## A target electron affinity among films with (100) faces

Calculations with HSE06@PBE in GPAW are used to find which of 13 films with (100) faces reaches an electron affinity of 3.03 eV, within 0.08 eV. We go through the candidates one by one. A different method, PBEsol, was used to relax the structures first.

Earlier calculations provide a useful starting point. The table lists the band gap of every candidate.

| candidate | crystal structure | film | band gap (eV) |
|---|---|---|---|
| LiInO2(100) | I4_1/amd | 4.3 Å | 3.20 |
| GaAlSb2(100) | P-4m2 | 19.6 Å | 1.14 |
| MgZnO2(100) | Pmn2_1 | 6.5 Å | 3.98 |
| SiGe(100) | C2/c | 9.6 Å, H-capped | 1.68 |
| AlGa2SbAs2(100) | Pmn2_1 | 8.2 Å | 1.48 |
| CaCdF4(100) | C2/m | 6.2 Å | 6.52 |
| Ba2CdAs2(100) | Cmc2_1 | 9.1 Å | 1.07 |
| Al2GaAs2P(100) | Imm2 | 7.9 Å | 1.81 |
| HfO2(100) | rutile | 9.6 Å | 6.11 |
| InBAsP(100) | Pmn2_1 | 5.5 Å | 0.88 |
| Al4GaP5(100) | Imm2 | 5.8 Å | 1.05 |
| AlGaInN3(100) | P2_1 | 4.9 Å | 1.93 |
| SiO2(100) | I4_1/amd | 7.0 Å | 6.35 |

We can make use of earlier results for films with (100) faces. In those, the band gap and the electron affinity mostly move in opposite directions, so a larger band gap points to a smaller electron affinity.

First in line is SiO2(100). The calculated electron affinity is 2.21 eV.

The value is below the target. We therefore choose MgZnO2(100), which has a smaller band gap of 3.98 eV, and obtain 3.26 eV.

We are above the target, so the next crystal should have a larger band gap. HfO2(100) fits, with 6.11 eV, and gives 2.84 eV.

Let us take stock. The results so far, combined with the rule that guided our choices, say that the crystal we seek should have a band gap between 3.98 eV and 6.11 eV. Checking the list of untried candidates, we find none in this range. The search therefore ends without a find. For comparison, the closest value seen across three runs was 2.84 eV, for HfO2(100).